## A search of films that contain carbon for a specified electron affinity

We search among 11 films that contain carbon for a crystal with an electron affinity of 2.65 eV, within 0.08 eV. We calculate the electron affinity for one candidate at a time with PBE in SIESTA. Before computing these values, we optimize the structures with PBEsol.

The table below gives the band gap of every candidate from earlier calculations.

| candidate | crystal structure | film | band gap (eV) |
|---|---|---|---|
| CdSiTeC(11-20) | P3m1 | 7.7 Å | 0.460 |
| ZrHfC2(10-10) | R-3m | 3.8 Å | 0.410 |
| Si4GeC(11-20) | P3m1 | 3.6 Å | 0.530 |
| HfSiC2(11-20) | P3m1 | 8.2 Å | 0.484 |
| SiCO4(110) | C222_1 | 4.4 Å | 6.325 |
| Si5Ge4C(100) | Imm2 | 3.7 Å | 0.715 |
| GeSn2C(11-20) | R3m | 5.9 Å | 0.198 |
| Li4PC2N3(110) | Amm2 | 4.0 Å | 3.501 |
| Si5C(100) | I-4m2 | 5.4 Å, H-capped | 0.319 |
| Ge3C(11-20) | R3m | 3.6 Å | 0.479 |
| Al6SeC3S2(10-10) | P31m | 5.2 Å | 0.796 |

The choice of candidates follows a trend seen in earlier results for films that contain carbon. In these, a larger band gap usually comes with a smaller electron affinity.

1. GeSn2C(11-20) comes first, with a calculated electron affinity of 4.01 eV.
2. The result lies above the target, which points to Li4PC2N3(110) with its larger band gap of 3.501 eV. It yields 1.37 eV.
3. To bring the value up, we move to Al6SeC3S2(10-10), which has a smaller band gap (0.796 eV). Its result is 3.53 eV.

The search does not yield a crystal. By the guiding rule and the computed results, a suitable crystal has a band gap above 0.796 eV and below 3.501 eV. None of the candidates left untried meets this condition. The nearest value among the results belongs to Al6SeC3S2(10-10) and amounts to 3.53 eV.